I want to find which of 13 films that contain selenium has an electron affinity of 2.244 eV, within 0.090 eV. I calculate the electron affinity for one candidate at a time with MS2 in VASP 6.6.1. Before these runs, the structures were relaxed with r2SCAN. From earlier calculations I already have the band gap of each candidate:

```
candidate	crystal structure	film	band gap (eV)
MnSeO3(100)	Pnma	12.0 Å	1.69
Na2Se(110)	antifluorite	19.3 Å	2.45
Pb2SeS(110)	P4/mmm	12.0 Å	1.34
Tl3AsSe2S(010)	Cm	14.4 Å	1.23
MgCdSeS(11-20)	P3m1	10.4 Å	2.36
CdSe(10-10)	wurtzite	11.4 Å	1.44
CdHgSeS(11-20)	R3m	8.5 Å	1.25
MgPbSeS(11-20)	P-6m2	9.9 Å	1.23
Cd2SeS(11-20)	P3m1	8.4 Å	2.02
InAgSe2(110)	I-42d	13.1 Å	1.05
Zn2CdSeS2(100)	I-4m2	9.9 Å	2.05
CaSe(110)	rock salt	10.4 Å	2.10
CdPbTeSe(11-20)	R3m	8.5 Å	1.17
```

For films that contain selenium, earlier results suggest that when the band gap is larger, the electron affinity is mostly smaller. That guides my next pick.

The first candidate is CdPbTeSe(11-20), and its electron affinity comes out as 3.821 eV. The result is above the target, so I picked CaSe(110), with a larger band gap of 2.10 eV. Result: 2.285 eV. Good enough: this crystal meets the target, and it took two runs.